### A wanted maximum zone-centre phonon frequency without LO shift within a set of crystals that contain silicon

Among 9 crystals that contain silicon, we look for a maximum zone-centre phonon frequency without LO shift of 1069 cm⁻¹, within 30 cm⁻¹. The maximum zone-centre phonon frequency without LO shift of each candidate is calculated in turn, with LDA in CP2K. Before starting, it helps to look at what is already known. The bulk modulus of each candidate has been calculated before and is given below.

```
candidate  structure  bulk modulus (GPa)
Si5Ge4C         Imm2                  99
SiGe2Pb        P-4m2                  62
SiCO4          F-43m                 187
Si7Sn           Pmm2                  88
Si4GeSn3          Cm                  66
ZrSiO4         F-43m                 111
TiSiS4         P-4m2                  36
SiSn        wurtzite                  66
Si5GeSn2       P-42m                  77
```

For crystals that contain silicon, earlier results give a useful rule: the bulk modulus and the maximum zone-centre phonon frequency without LO shift mostly rise together, so a higher bulk modulus points to a higher maximum zone-centre phonon frequency without LO shift. We let this guide the search.

For SiSn, our first candidate, the calculation gives 356 cm⁻¹. That is too low, so we turn to a crystal with a higher bulk modulus: SiCO4, with 187 GPa. It gives 1318 cm⁻¹. To bring the result down, we pick a crystal with a lower bulk modulus, namely ZrSiO4 at 111 GPa. The calculation gives 1062 cm⁻¹. That is within the tolerance, so this crystal is the one we wanted.